At what biaxial strain in the (100) plane does Sn8Te7S (Pmmm) have a volume per atom of 29.18 Å³, within 0.07 Å³? This is determined by calculation, using PET-OMAD-S in UPET. Runs are limited to -3, -2, -1 and 0 %, and no intermediate settings are available.

A first calculation at 0 % yields 30.05 Å³.

The result stands too high, and stretching a crystal usually gives it more volume. On that basis −1 % is chosen next and gives 29.72 Å³.

A straight line through the last two runs reaches the target at about −2.6 %. The nearest available setting is −3 %, which gives 29.01 Å³.

The target lies between the results at −3 % and −1 %, so the next run was at −2 %, between them. It gives 29.37 Å³.

No setting meets the tolerance. The target of 29.18 Å³ lies between the results for −3 % and −2 %, which are neighbouring settings, but neither is close enough. The nearer is −3 %, at 29.01 Å³. A straight line between the two results reaches the target at about −2.5 %.